## Finding a crystal with a chosen effective electron mass among crystals of three elements

This search covers 14 crystals of three elements. The target is an effective electron mass of 0.68 mₑ, within 0.05 mₑ, calculated with PBEsol in GPAW 26.7.0 for one candidate at a time.

The table below lists the minimum direct gap for each candidate, taken from earlier calculations.

| candidate | structure | minimum direct gap (eV) |
|---|---|---|
| Ge3Sn3N8 | C2 | 0.69 |
| SrReH9 | P6_3/mmc | 3.43 |
| LaTlS2 | R-3m | 2.33 |
| Ga3AlAs4 | Amm2 | 0.63 |
| KCu3O2 | R-3m | 1.50 |
| LuNiP | half-Heusler | 1.18 |
| Mg3Ag2Te4 | P-43m | 0.81 |
| HfSi3C4 | P-4m2 | 0.82 |
| MgGeO3 | R-3 | 4.06 |
| HfPdSi | half-Heusler | 1.45 |
| Rb5Br2Cl3 | Immm | 4.41 |
| ZnCd7Se8 | P3m1 | 0.53 |
| Y3ScO6 | R3 | 4.63 |
| BaBeS2 | P3m1 | 2.02 |

For crystals of three elements, previous results indicate that the effective electron mass is mostly larger where the minimum direct gap is larger. Candidates are chosen accordingly.

The first candidate is LaTlS2, whose effective electron mass comes out as 1.07 mₑ. The result exceeds the target, so the search turns to a smaller minimum direct gap. With LuNiP, whose minimum direct gap is 1.18 eV, the value is 0.62 mₑ. A linear estimate places the target at a minimum direct gap of about 1.33 eV. Among the remaining candidates, HfPdSi is nearest with 1.45 eV, and its result is 0.65 mₑ. This crystal fulfils the requirement. No further candidates are examined.